## Locating the biaxial strain in the (010) plane at which Zn6CdO7 (Imm2) reached the desired band gap

The search concerned Zn6CdO7 (Imm2): at which biaxial strain in the (010) plane would its band gap be 0.34 eV, within 0.01 eV? It was carried out with PBEsol in VASP. No settings other than 0, +0.8, +1.6 and +2.4 % could be used for the runs.

The value obtained in the first run, at +2.4 %, was 0.24 eV. The opening run sat at the limit of the available settings and fell short of the target. With every remaining setting lying on one side, +0.8 % followed and gave 0.31 eV. By a linear estimate through the last two points, the target lay at about +0.11 %. At 0 %, the nearest setting that could be used, the result was 0.34 eV. The result was therefore close enough to the target of 0.34 eV, and no further runs were made.